We are looking for a crystal among 11 bismuth-doped crystals whose change in volume per atom is 1.56 %, to within 0.20 %. Each candidate is calculated with PBEsol in the unnamed code, one after the other. We start from the distance to the site's neighbours of each candidate, which earlier calculations provide:

```
candidate	crystal structure	defect	mean distance to neighbours (Å)
KLaMoO4	P4/nmm	Bi-doped, cell of 28 atoms	2.3730
Sc2S3	Fddd	Bi-doped, cell of 40 atoms	2.9535
GeSn4Te4Se	Cm	Bi-doped, cell of 30 atoms	3.1552
Ca3SiO	Imma	Bi-doped, cell of 40 atoms	3.3874
Mn3Cd2Te5	R3m	Bi-doped, cell of 30 atoms	3.0717
RuSe2	Pa-3	Bi-doped, cell of 24 atoms	2.7847
CaRu4Sn6	I-42m	Bi-doped, cell of 33 atoms	2.6921
ZnO	wurtzite	Bi-doped, cell of 48 atoms	2.2310
Cu2GeS3	Imm2	Bi-doped, cell of 30 atoms	2.6544
InAg2BSe4	I-4	Bi-doped, cell of 32 atoms	2.3618
Si3GeC2	Cmc2_1	Bi-doped, cell of 24 atoms	2.6881
```

A useful guide comes from earlier results for bismuth-doped crystals: where the distance to the site's neighbours is larger, the change in volume per atom is mostly smaller. The search begins with Bi-doped Cu2GeS3, with a change in volume per atom of 2.66 %. The result is above the target, which points to a crystal with a larger distance to the site's neighbours. Next is Bi-doped RuSe2 (2.7847 Å), giving 6.62 %. This is a step away from the target. Bi-doped RuSe2 does not follow the rule of thumb, so the distance to the site's neighbours cannot be the whole story. Since the value is too high, we picked Bi-doped Ca3SiO, which has a larger distance to the site's neighbours of 3.3874 Å. The result is 0.92 %. Too low. We therefore moved to a smaller distance to the site's neighbours and took Bi-doped Mn3Cd2Te5, with 3.0717 Å. It yields 0.79 %. Against the rule of thumb, Bi-doped Mn3Cd2Te5 takes us further from the target. Clearly the distance to the site's neighbours is not the only factor. Since the value is too low, we picked Bi-doped Sc2S3, which has a smaller distance to the site's neighbours of 2.9535 Å. The result is 1.45 %. That matches the target of 1.56 % within the tolerance, and the search ends after five runs.